### Search among crystals that contain palladium for a target longitudinal speed of sound

The question is which of 12 crystals that contain palladium has a longitudinal speed of sound of 4.626 km/s, within 0.050 km/s. The longitudinal speed of sound is calculated with MACE-MPA-0 in MACE 0.3.16, one candidate at a time. The volume per atom of each candidate is known from earlier calculations. The values are listed below.

```
candidate    structure  volume per atom (Å³)
Nb3Pd4WSi4          Pm                 14.67
Co8PdRu           P2/c                 11.81
FePd3             Pmmn                 14.77
Mn2PdPt           Pmmm                 15.14
Fe2Co2Pd           R3m                 12.58
Co2PdRuSi8        P2/m                 14.26
Co2PdIrSi8      P4/mmm                 14.30
PdPtS2            Pmm2                 19.20
FeCo2Pd         P2_1/m                 12.54
Co8PdRu           P2/m                 11.80
PdPt5Si5Ge        Pmm2                 14.68
NiPd3Pt2Si3         Pm                 14.01
```

Guide for the search: earlier results for crystals that contain palladium. In these, the longitudinal speed of sound is mostly lower where the volume per atom is larger. The first candidate is Mn2PdPt. Its longitudinal speed of sound comes out as 4.567 km/s. Since the value is too low, PdPt5Si5Ge follows. Its volume per atom of 14.68 Å³ is smaller. The calculation gives 4.659 km/s. This crystal is the one sought. The search ends after two runs.